Among 11 crystals that contain tin, which one has a band gap of 1.14 eV, within 0.10 eV? I find out with HSEsol calculations in VASP, one crystal at a time. The crystal structures come from an earlier relaxation with PBEsol.

The mean atomic mass of each candidate is already known and listed below.

| candidate | structure | mean atomic mass (u) |
|---|---|---|
| SnSiO4 | Cmmm | 35.1 |
| Sn5Te3S2 | I4/mmm | 104.0 |
| Mg6SiGeSn | Imm2 | 40.6 |
| MgSnPb3S5 | I4mm | 92.5 |
| Ge3Sn3N8 | Pm | 49.0 |
| KSnPBr2 | P-6m2 | 69.7 |
| Cd3SnTe4 | Pm-3m | 120.8 |
| BaSr3Sn4O12 | Pmm2 | 53.4 |
| Cu2ZnSnS4 | Pmn2_1 | 54.9 |
| SrGaSn | P6_3/mmc | 92.0 |
| TiSn3Te3SeS4 | Cm | 82.8 |

Earlier results for crystals that contain tin show that those with a higher mean atomic mass mostly have a smaller band gap. I use this to choose the next candidate.

My first calculation is for Sn5Te3S2, which gives 0.00 eV. Since the value is too low, I move to TiSn3Te3SeS4, whose mean atomic mass is lower at 82.8 u. The result is 0.00 eV. The result is below the target. I therefore choose Cu2ZnSnS4, with a lower mean atomic mass of 54.9 u, and get 1.18 eV. That fits 1.14 eV within the tolerance, and the search ends after three runs.